Which of 12 crystals with the cubic perovskite structure has a lattice parameter a of 3.568 Å, within 0.090 Å? The candidates were calculated one at a time with SCAN in GPAW to answer this. Each candidate's mean atomic mass, available before the search, appears in the table below.

```
candidate,mean atomic mass (u)
BaScO3,46.1
LaAlO3,42.8
PbTiO3,60.6
CaLiH3,10.0
LiSrH3,19.5
BaNbO3,55.6
CsPbBr3,116.0
CsCdF3,60.5
CsPbCl3,89.3
CsPbI3,144.2
HfGeO3,59.8
KPbBr3,97.2
```

For crystals with the cubic perovskite structure, previous results indicate that the lattice parameter a is mostly larger when the mean atomic mass is higher, and the search made use of this.

The first candidate is CsCdF3, whose lattice parameter a comes out as 4.464 Å. To bring the value down, the search moves to a lower mean atomic mass and takes LiSrH3 (19.5 u), which gives 3.790 Å. Being too high, the result leads to CaLiH3, a candidate with a lower mean atomic mass of 10.0 u. Its calculation gives 3.606 Å. The value is close enough to 3.568 Å to identify this crystal as the one sought, after three runs.